The question was which of 11 crystals of space group Fm-3m that contain fluorine has a volume per atom of 14.84 Å³, to within 0.20 Å³. I calculated the volume per atom for one candidate at a time with PBEsol in CP2K 2026.2. Here are the candidates with their mean atomic mass, which we already know:

```
candidate  mean atomic mass (u)
K3InF6                     34.6
Rb2AgBiF6                  60.2
Rb2SiF6                    34.8
K2SiF6                     24.5
Na3InF6                    29.8
Cs2SiF6                    45.3
LuYF6                      47.2
HfVF6                      42.9
ZrVF6                      32.0
K2NaRhF6                   31.8
Rb2NaRhF6                  41.1
```

Within crystals of space group Fm-3m that contain fluorine, earlier results point to a larger volume per atom for those with a higher mean atomic mass in most cases, so I used that as a guide. K3InF6 was calculated first and gave a volume per atom of 18.93 Å³. With the result too high, I turned to K2SiF6, which has a lower mean atomic mass (24.5 u), and obtained 14.94 Å³. This crystal fits the target, so no further candidates needed checking.